A target density among crystals of three elements

Which of 14 crystals of three elements has a density of 3.32 g/cm³, within 0.20 g/cm³? We calculate the density candidate by candidate with PBEsol in GPAW. For each candidate we already know the mean atomic mass, given below:

| candidate | mean atomic mass (u) |
|---|---|
| Ca3BiAs (Pm-3m) | 80.83 |
| KAgCl2 (P-3m1) | 54.47 |
| Mg2SiO4 (Pnma) | 20.10 |
| Co5CuPt2 (P3m1) | 93.55 |
| Nb3Ge4Sn (Pmm2) | 85.99 |
| In2GeS4 (I-4m2) | 61.50 |
| KSbO3 (Pnma) | 41.77 |
| Li2Al3Ag3 (Pmmn) | 52.30 |
| InCuTe2 (R3m) | 108.39 |
| HgCdTe2 (Cm) | 142.05 |
| TaAl2C2 (P6_3/mmc) | 51.79 |
| NaInO2 (I-42d) | 42.45 |
| ZrAgGe (I4/mmm) | 90.57 |
| Zn4S3O (Cm) | 46.71 |

Among crystals of three elements, a higher mean atomic mass mostly goes with a higher density, according to earlier results. We use this to pick the next candidate.

Candidate one is HgCdTe2, which yields 6.90 g/cm³.

This is too high, so we take a crystal with a lower mean atomic mass next: Co5CuPt2, whose mean atomic mass is 93.55 u. It gives 12.88 g/cm³.

With Co5CuPt2 we move away from the target despite its mean atomic mass. We keep searching. Since the result is too high, we go to a lower mean atomic mass: Mg2SiO4, at 20.10 u, gives 3.19 g/cm³.

With its value inside the tolerance around the target of 3.32 g/cm³, this crystal completes the search after three runs.